A search was made for the pressure at which the volume per atom of AlGaSbAs (P3m1) equals 26.09 Å³ to within 0.04 Å³, using CHGNet 0.3.0 as implemented in the chgnet package. Calculations are available only at 0, 0.5, 1 and 1.5 GPa, so the search is confined to these settings.

The value obtained at 0 GPa, the starting point, is 26.34 Å³. Because pressure lowers the volume per atom, a result that is too high points to the side of the range where 0.5 GPa lies, and the run at that setting gave 26.11 Å³. This lies within the tolerance, and the search ended there.